## Strain along [1-100] under uniaxial stress as a control on the volume per atom of Te (P3_121)

The aim here is to find the strain along [1-100] under uniaxial stress at which Te (P3_121) attains a volume per atom of 32.039 Å³, to within 0.030 Å³. The volume per atom is computed with PBEsol in VASP. No settings other than -1.2, 0, +1.2 and +2.4 % were considered in the runs.

Starting at +1.2 %, the result is 32.208 Å³.

The current value is too high, and the physics offers a clear guide here: stretching a crystal usually gives it more volume. Following this, the search turns to 0 %, where the value is 32.022 Å³.

With the result now inside the tolerance, the search ends. It required two runs in all.